We ask which of 11 crystals that contain phosphorus has a band gap of 0.730 eV, within 0.040 eV, and calculate the band gap one candidate at a time with LDA in CP2K 2026.2. We take the crystal structures as relaxed with r2SCAN and do not relax them again. For every candidate, we know the mean atomic mass in advance, as the table shows.

```
candidate     structure  mean atomic mass (u)
LaNi2P2          I4/mmm                  63.6
In5As2P3             Cm                  81.7
Al4Sb3P             R3m                  63.0
Ga2AsP              R3m                  61.3
Mg2PCl            P-6m2                  28.8
Al2In2PN3          Pmm2                  44.6
GaP         zinc blende                  50.3
Ga6Sb3As2P           Cm                  80.4
Ga8Sb7P           F-43m                  90.1
GaIn5P6           P-4m2                  69.1
AlGa2In2P5        I-4m2                  55.1
```

Earlier results for crystals that contain phosphorus show that those with a higher mean atomic mass mostly have a smaller band gap. This guides the choice of candidates. Our first calculation, on Ga8Sb7P, returns 0.000 eV. Since the value lies below the target, we choose a lower mean atomic mass and calculate LaNi2P2 (63.6 u), which gives 0.000 eV. The value falls short, so we move to Mg2PCl, with a lower mean atomic mass of 28.8 u. It returns 0.741 eV. This crystal is the one the search looks for, so it ends here.